For Ta2O5 (Cm), which share of Ta replaced by Nb gives a lattice parameter c of 7.196 Å within 0.003 Å? Calculations with SevenNet-0+D3(BJ) in SevenNet decide. Given: calculations can be carried out at 0, 16.7, 50, 83.3 and 100 % and at no intermediate or further setting.

First run, at 100 %: 7.255 Å. Since the first run already sat at an end of the range and came out too high, every remaining candidate lies on one side of it. Next: 50 %. Result: 7.207 Å. Right direction, too short. Next run at 0 %: 7.186 Å. By a straight line through the last two points, the target lies at about 24 %. Next run at 16.7 %, the nearest possible setting, gives 7.195 Å. The result lies within the tolerance around the target 7.196 Å. The search stops after four runs.